A search among crystals of space group P1 for a given band gap

This search covers 10 crystals of space group P1. We seek a band gap of 3.314 eV within 0.200 eV. Each candidate is calculated in turn with PBE in GPAW 26.7.0. Structural relaxation was done separately, with PBEsol.

The known mean atomic masses of the candidates are as follows.

\begin{tabular}{lr}
\hline
candidate & mean atomic mass (u) \\
\hline
SiGe3As4O2 & 57.77 \\
KCrSbAsS7 & 46.56 \\
ZrSi2GeN4O2 & 30.80 \\
Zn3Be2CdTe6 & 91.01 \\
NaCa2LiSi2H2O8 & 18.52 \\
ZrHf3O8 & 62.89 \\
HfSiGeO6 & 41.69 \\
Te4Se5 & 100.58 \\
HfTi2Si3O12 & 30.58 \\
Na2Ga2Si3GeO12 & 26.71 \\
\hline
\end{tabular}

In earlier results for crystals of space group P1, a smaller band gap mostly comes with a higher mean atomic mass. Candidates are chosen with this in mind.

A first calculation, for Na2Ga2Si3GeO12, gives 3.883 eV. Since the value is too high, we try ZrSi2GeN4O2. Its mean atomic mass of 30.80 u is higher. The result is 3.377 eV. This crystal matches the target of 3.314 eV. No further candidates are needed.